## Search over strain along [11-20] under uniaxial stress for a target mean nearest-neighbour distance in AlGa2SbAs2 (P3m1)

This report covers a search for the strain along [11-20] under uniaxial stress that gives AlGa2SbAs2 (P3m1) a mean nearest-neighbour distance of 2.4856 Å within 0.0004 Å, based on PET-OMat-S+D3(BJ) calculations in UPET. No settings other than -3, -2, -1 and 0 % can be run.

Run 1 at 0 %: 2.4911 Å. Status: the value is too high. It is known that stretching a crystal usually moves its atoms apart. Setting −2 % lies on the side this indicates, and its result is 2.4854 Å. That meets the target of 2.4856 Å within the set tolerance, so no further runs are needed.